This page records a search among 12 films with (100) faces that contain oxygen for a maximum atomic spin moment of 3.147 μB (tolerance 0.100 μB). Each candidate was calculated individually with PBE as implemented in Quantum ESPRESSO.

For each candidate, the density of states near the Fermi level has already been calculated. These values are collected below.

```
candidate,crystal structure,film,DOS within 0.2 eV of the Fermi level (states/eV per atom)
VMnO4(100),–,"10 Å, O at the surface",0.21
IrSnO4(100),Cmmm,13.3 Å,0.47
MnO2(100),rutile,8.9 Å,0.28
CoSbO4(100),I-4m2,7.8 Å,0.40
TiWO4(100),Imm2,6.0 Å,0.37
Ti3Nb3S2O10(100),–,"10 Å, S at the surface",0.45
TiNbO4(100),I-4m2,3.9 Å,0.43
VO2(100),P4_2/mnm,6.9 Å,0.41
NbVO4(100),P-42_1m,9.4 Å,0.41
LiNiO2(100),C2/m,7.2 Å,0.38
CrO2(100),P4_2/mnm,11.1 Å,0.36
V3Mn3Se2O10(100),–,"10 Å, Se at the surface",0.38
```

The selection is guided by earlier results for films with (100) faces that contain oxygen: in these, a higher density of states near the Fermi level mostly goes with a smaller maximum atomic spin moment. Starting with NbVO4(100), the result is 1.419 μB. The next candidate is MnO2(100), selected for its lower density of states near the Fermi level of 0.28 states/eV per atom, since the previous value was too low. Its result is 2.468 μB. To raise the result, a candidate with a lower density of states near the Fermi level is needed. VMnO4(100), at 0.21 states/eV per atom, gives 3.052 μB. The result falls within the tolerance, so this crystal is the one that was looked for, and the search ends after three runs.